At which biaxial strain in the (0001) plane does the mean nearest-neighbour distance of ZrHfTiN3 (P-6m2) reach 2.2353 Å, within 0.0010 Å? Runs with PBE in VASP answer this. Runs are restricted to -1, -0.5, 0, +0.5 and +1 %, and the search is confined to these settings.

Starting at 0 %, the result is 2.2233 Å. It is known that stretching a crystal usually moves its atoms apart. Because the current value is too low, the next run used +1 % and obtained 2.2354 Å. Since the result is within the tolerance, the search ends. By interpolation between runs, the exact value 2.2353 Å corresponds to about +0.992 %.